We ask at which share of Lu replaced by Y the mean nearest-neighbour distance of LuNiSb (half-Heusler) reaches 2.724 Å, within 0.002 Å, and answer this with PET-OMat-S calculations in UPET. It should be kept in mind that the calculations were restricted to 0, 25, 50, 75 and 100 %.

A first calculation at 25 % gives a value of 2.711 Å. As the result is too low and the direction of change is not yet known, a second calculation at 0 % follows, giving 2.709 Å. The last step went the wrong way, so the next run is on the other side, at 50 %. It gives 2.725 Å. With the result now inside the tolerance, the search ends. It required three runs in all.